**Finding the pressure at which Sc2AlInO6 (R3) reaches a target lattice parameter a**

In this section I look for the pressure that brings the lattice parameter a of Sc2AlInO6 (R3) to 5.212 Å, within 0.002 Å, with calculations done in Quantum ESPRESSO at the PBEsol level. Only the settings 0, 2, 4 and 6 GPa were available for the runs.

Starting at 4 GPa, the calculation returns 5.199 Å.
It is known that pressure usually shortens the lattice parameters. As the current value was too low, this pointed towards 2 GPa, and that run returned 5.213 Å.
This meets the target: at 2 GPa the result is 5.213 Å, after two runs in total.